The question here is which share of Ge replaced by As gives Ge (diamond) a lattice parameter a of 5.8012 Å, to within 0.0030 Å. Calculations with rev-vdW-DF2, run in CP2K, are used to answer it. Within this protocol, a run can be made at each of 0, 3.12, 6.25 and 12.5 %, and at no setting outside this list.

At 3.12 %, the starting point, the calculation gives 5.7960 Å. Since the result is too low and the direction of change is not yet known, a second setting, 12.5 %, is tested. It gives 5.8407 Å.

The target lies between the results at 3.12 % and 12.5 %, so the next run is at 6.25 %, between the two. It gives 5.8093 Å. The target of 5.8012 Å lies between the results for 3.12 % and 6.25 %, which are neighbouring settings, but neither result is within the tolerance. The closest is 3.12 %, with 5.7960 Å. A straight line between the two results reaches the target at about 4.3 %.